The question addressed here is which biaxial strain in the (0001) plane yields an in-plane stress of -1.12 GPa for In6SbAs2P3 (P31m), within 0.20 GPa. It is answered by PBE calculations in the unnamed code. The settings accessible to the calculations are restricted to -2, -1, +1 and +2 %.

A first run at +1 % gives 1.06 GPa. Because more stretching needs more tensile stress, and the current value is too high, the search was moved to -1 %. There, -1.13 GPa was obtained. The result therefore agrees with the target of -1.12 GPa within the tolerance, so no further runs were made. In total, two runs were required. Interpolating between the results, a value of exactly -1.12 GPa corresponds to a setting of approximately -0.99 %.